Which of 15 crystals of three elements has a minimum direct gap of 2.2 eV, to within 0.2 eV? We calculate the minimum direct gap with r2SCAN+D4 in VASP, one candidate at a time. The crystal structures used here had been relaxed beforehand with PBEsol. The table below lists the mean atomic mass of each candidate, which is already known.

```
candidate,structure,mean atomic mass (u)
KBiS2,R-3m,78.05
Mg2ZnO3,P-3m1,27.00
Na5BrCl4,R-3m,33.67
Cd3Te2Se,C2,111.90
LiTeH,Pmc2_1,45.18
AlB2N3,Imm2,15.10
BAsO4,I-4,24.95
CaIn2P2,P6_3/mmc,66.33
InAlSb2,P3m1,96.33
Cs2TeI6,Fm-3m,128.31
Li5BrCl4,R-3m,25.64
Na3SbS3,R3c,40.99
Bi2SeO2,I4/mmm,105.79
K5BrCl4,R-3m,41.72
LiBiO3,R-3c,52.78
```

We let earlier results for crystals of three elements guide the choice. In those, a higher mean atomic mass mostly came with a smaller minimum direct gap.

The first candidate is Na3SbS3, and its minimum direct gap comes out as 3.0 eV. Since we are above the target, we choose a crystal with a higher mean atomic mass. LiBiO3, at 52.78 u, gives 1.1 eV. A straight line through the last two results puts the target at a mean atomic mass of about 45.95 u. Among the crystals left, LiTeH comes nearest, with 45.18 u, and it gives 2.3 eV. The search is finished, since this crystal comes close enough to 2.2 eV. It took three runs.